At which biaxial strain in the (0001) plane does the mean nearest-neighbour distance of Zn5Hg2TeS6 (R3m) reach 2.412 Å, within 0.001 Å? Calculations with SevenNet-l3i5 in SevenNet answer this. Calculations can be run only at the settings -2, -1, 0, +1 and +2 %, so the answer has to be taken from among these values.

Starting at 0 %, the calculation gives 2.422 Å.
Here the value is too high, and stretching a crystal usually moves its atoms apart. This points to -1 % as the next setting, which yields 2.417 Å.
A straight line through the last two runs reaches the target at about -2.0 %. The nearest available setting is -2 %, which gives 2.412 Å.
The target, 2.412 Å, is reached within the tolerance, so the search ends.